Biaxial strain in the (001) plane as a control parameter for the volume per atom of MgPt3N3F3 (Pm)

The aim was to identify the biaxial strain in the (001) plane at which MgPt3N3F3 (Pm) has a volume per atom of 13.53 Å³, within 0.03 Å³. To this end, PBE calculations were carried out with VASP. No runs are possible at settings other than -3, -2, -1 and 0 %.

The first calculation, performed at 0 %, yielded 13.95 Å³. The value obtained so far was too high. Since stretching a crystal usually gives it more volume, the search moved to −1 %, which gave 13.74 Å³. The target is reached at about −2.0 % according to a straight line through the last two results. At −2 %, the closest available setting, 13.52 Å³ was found. At −2 %, the value of 13.52 Å³ agrees with the target of 13.53 Å³, so no further runs were needed beyond these three runs.